# Finding the share of B replaced by Al that gives Fe2CoNiB4 (Pm) its target maximum atomic spin moment

For Fe2CoNiB4 (Pm), we are looking for the share of B replaced by Al that gives a maximum atomic spin moment of 0.64 μB within 0.03 μB. Each run is a PW91 calculation in SIESTA 5.4.2. Before these calculations, we relaxed all structures with LDA. Runs are only possible at 0, 6.25, 12.5 and 25 %.

The first run, at 12.5 %, gives 0.91 μB.

That is too high, and one run doesn't tell us which way to go, so we tried 0 % next. It gives 0.66 μB. With that inside the tolerance, we can stop. The search used two runs altogether.